For Ru (hcp), the pressure is sought that brings the lattice parameter a to 2.665 Å, within 0.001 Å, using PBEsol calculations in GPAW. Only the settings 0, 2.5, 5 and 10 GPa can be computed.

A first calculation at 0 GPa returns 2.691 Å. So far the result is too high. Because pressure usually shortens the lattice parameters, the search moves to 2.5 GPa. The result there is 2.684 Å. A straight line through the two latest results meets the target near 9.3 GPa, so the next run uses 10 GPa and gives 2.665 Å. This is within the tolerance, so the search ends.